The question here is at which biaxial strain in the (0001) plane the volume per atom of AlAgS2 (P3m1) reaches 18.39 Å³, to within 0.08 Å³. We answer it with WC calculations in ABINIT. Only the settings -3, -1.5, 0, +1.5 and +3 % are available for runs.

A first calculation at 0 % yields 17.97 Å³. The current value is too low. It is known that stretching a crystal usually gives it more volume, so +1.5 % is the sensible next step. The run at +1.5 % gives 18.35 Å³. That is close enough to the target of 18.39 Å³, and the search stops after two runs.